Suppose we want the minimum direct gap of CuInS2 (I-42d) to be 1.391 eV, give or take 0.040 eV. What thickness of a film with (110) faces is needed? Calculations with PBEsol, using VASP, will tell us. Only the following settings are available for the runs: 3.9, 5.8, 7.8 and 9.7 Å.

At 7.8 Å, the first run comes out at 0.740 eV.

We are below the target, and we cannot tell from one result which way to go. A run at 3.9 Å gives 1.399 eV. That is close enough. The answer is 3.9 Å, giving 1.399 eV, found in two runs.